### A survey of crystals that contain antimony for a chosen maximum zone-centre phonon frequency without LO shift

Calculations with vdW-DF-cx in SIESTA are used to identify which of 13 crystals that contain antimony reaches a maximum zone-centre phonon frequency without LO shift of 915.8 cm⁻¹, within 10.0 cm⁻¹, by taking the candidates one at a time. The table below lists, for each candidate, the volume per atom obtained in earlier calculations.

```
candidate,volume per atom (Å³)
BiSbBr6 (C2),35.1
InSb (zinc blende),35.6
GaSb (zinc blende),29.5
InB3Sb4 (P-43m),22.3
AlInSbAs (Pmm2),29.1
TiPbSb2 (R3m),35.8
AlBSbN (P-6m2),16.5
Al2SbAs (P-4m2),26.5
GaTlSb2 (P-4m2),33.6
Na3Sb (P6_3/mmc),29.9
GeSb2Te3Se (R3m),30.1
GaSb (wurtzite),29.6
AlGa2Sb3 (Imm2),29.7
```

Since earlier results for crystals that contain antimony show that a larger volume per atom mostly goes with a lower maximum zone-centre phonon frequency without LO shift, the volume per atom of each candidate serves as a guide in choosing which one to try.

The first candidate is AlInSbAs, and its maximum zone-centre phonon frequency without LO shift comes out as 327.3 cm⁻¹. Because the last value is too low, the next candidate should have a smaller volume per atom. AlBSbN, at 16.5 Å³, is chosen and yields 913.9 cm⁻¹. With that, the search is over, since this crystal matches the target within the tolerance after two runs.